Search for a target bulk modulus among crystals of two elements

For 13 crystals of two elements, the question is which one reaches a bulk modulus of 111 GPa within 4 GPa. One candidate after another is calculated with PBE+D3, using CP2K 2026.2.

The following table lists the volume per atom of each candidate, known from earlier calculations.

| candidate | structure | volume per atom (Å³) |
|---|---|---|
| LaHg | CsCl type | 29.03 |
| InTe | R3m | 36.52 |
| SnS2 | Fd-3m | 23.97 |
| RbCl | rock salt | 38.39 |
| KCl | rock salt | 32.57 |
| Sn3N4 | P6_3/m | 17.22 |
| LiCl | rock salt | 16.52 |
| Bi2Se3 | R-3m | 29.09 |
| InP | zinc blende | 26.17 |
| NaCl | rock salt | 22.92 |
| InSe | R3m | 30.18 |
| SiP2 | Pa-3 | 15.58 |
| LuS | rock salt | 18.98 |

For crystals of two elements, earlier results indicate that the bulk modulus is mostly lower where the volume per atom is larger. This trend guides the choice.

The first candidate is NaCl, with a calculated bulk modulus of 24 GPa.

This is too low, so a crystal with a smaller volume per atom comes next: SiP2, whose volume per atom is 15.58 Å³. It gives 113 GPa.

That crystal meets the target of 111 GPa, and the search stops here.